The aim is to establish the biaxial strain in the (001) plane for which the mean nearest-neighbour distance of Ga2CuO4 (spinel) lies within 0.0010 Å of 1.9992 Å. To this end, runs at several settings were made with PBE in VASP 6.6.1. The available settings are restricted to -4.5, -3, -1.5 and 0 %, and no intermediate values can be computed.

The initial run is made at 0 %. It gives 2.0063 Å.

At this stage the result is too high. It is known that stretching a crystal usually moves its atoms apart, and the search therefore moves to −1.5 %, where the value is 1.9994 Å.

The deviation from the target is within the tolerance, and the search ends here.